## Reaching a set minimum direct gap in Sn5SeS9 (single layer) by changing the biaxial strain in its plane

Target: a minimum direct gap of 1.532 eV for Sn5SeS9 (single layer), with a tolerance of 0.005 eV. We vary the biaxial strain in its plane and calculate each case with r2SCAN in VASP 6.6.1. The crystal structures were relaxed beforehand with PBEsol, a different method from the one used here. The available runs are at 0, +1, +2 and +3 % only.

Run one, at 0 %: 1.499 eV. The first run used a setting at the end of the range. Its result was too low. Only settings on one side remain. The next run uses +1 %. It gives 1.534 eV. That is inside the tolerance. No further runs are needed.